We want to find the strain along [111] under uniaxial stress at which CdTe (zinc blende) has an isotopically pure lattice thermal conductivity at 300 K of 4.26 W/(m K), give or take 0.04 W/(m K). To do so, we run calculations with PET-OMat-S+D3(BJ) in UPET. Only the following settings can be computed: -3, -2, -1 and 0 %.

Starting at 0 %, the calculation returns 5.11 W/(m K).

The first run already used a setting at one end of the available range, and its result came out too high. That leaves only settings on one side to try, so the next run uses -2 %. It gives 4.67 W/(m K).

If the result changed in a straight line, the target would lie at about -3.9 %. The run at -3 %, the nearest available setting, gives 4.26 W/(m K).

This result is within the tolerance, which brings the search to an end.